This section identifies a crystal among 11 crystals of space group Cmcm whose volume per atom equals 20.03 Å³ within 0.30 Å³. Each candidate is calculated in turn with PBE in VASP.

The following table gives the known mean atomic mass of each candidate.

| candidate | mean atomic mass (u) |
|---|---|
| SrIn4Ni | 100.9 |
| Pr2Ga9Fe3 | 76.9 |
| Au | 197.0 |
| BaMn2Zn3 | 73.9 |
| Nd2Al9Co3 | 50.6 |
| TaNbO5 | 50.6 |
| NaBF4 | 18.3 |
| La5Al3Ni2 | 89.3 |
| SrCoSO | 48.7 |
| PrIn3CdCo | 109.5 |
| Nd3Co2Si3 | 79.4 |

In earlier results for crystals of space group Cmcm, crystals with a higher mean atomic mass mostly show a larger volume per atom. The search relies on this trend.

The search begins with NaBF4, which yields 12.63 Å³. The result lies below the target, which points to PrIn3CdCo with its higher mean atomic mass of 109.5 u. It yields 22.81 Å³. A linear estimate from the last two results places the target near a mean atomic mass of 84.6 u. The nearest remaining candidate, La5Al3Ni2 with 89.3 u, yields 25.62 Å³. La5Al3Ni2 departs from the expected trend and moves the value away from the target. Other factors than the mean atomic mass play a role, and the search continues. To bring the value down, we move to SrCoSO, which has a lower mean atomic mass (48.7 u). Its result is 17.30 Å³. To bring the value up, we move to Nd3Co2Si3, which has a higher mean atomic mass (79.4 u). Its result is 20.02 Å³. This crystal is therefore the one we look for, and the search ends.